The aim is a mean nearest-neighbour distance of 2.6394 Å for ZrTiSi2Ge2 (F222), within 0.0004 Å, and the biaxial strain in the (001) plane needed for it is determined by calculation (PBEsol, SIESTA). Only the settings -1.5, -0.75, 0, +0.75 and +1.5 % are available for the runs.

A first run was made at 0 %, giving 2.6417 Å.

Because stretching a crystal usually moves its atoms apart, a value that is too high indicates on which side the next setting should lie. The run is therefore made with -0.75 %. It gives 2.6396 Å. The tolerance is met, so the search is ended here.